A target static permittivity among crystals that contain yttrium

Sought: a crystal among 9 crystals that contain yttrium with a static permittivity of 18, to within 1. Calculations use r2SCAN+D3(BJ) in the unnamed code, one candidate after another. Earlier calculations supply the minimum direct gap for all candidates, which are listed here.

| candidate | structure | minimum direct gap (eV) |
|---|---|---|
| PaYO4 | I4_1/amd | 3.4 |
| BaYSe2F | P4/mmm | 2.2 |
| Ba2YSbO6 | Fm-3m | 4.9 |
| YScGaN3 | P3m1 | 2.2 |
| LuYAl2O6 | Imm2 | 5.1 |
| YAl3O6 | R3 | 5.9 |
| YScInN3 | P3m1 | 2.4 |
| Y2O3 | P-3m1 | 5.3 |
| YScAlN3 | P3m1 | 1.9 |

Earlier results for crystals that contain yttrium link minimum direct gap and static permittivity: where the minimum direct gap is larger, the static permittivity is mostly lower. This rule guides the search. The search starts with YScGaN3, which gives 47. Since the value is too high, YAl3O6 follows, with its larger minimum direct gap of 5.9 eV. The result is 13. The last two results, joined by a straight line, suggest a minimum direct gap of about 5.4 eV. Among the remaining crystals, Y2O3 at 5.3 eV is closest. It gives 18. Its result matches the target of 18 within the tolerance, and the search stops after three runs.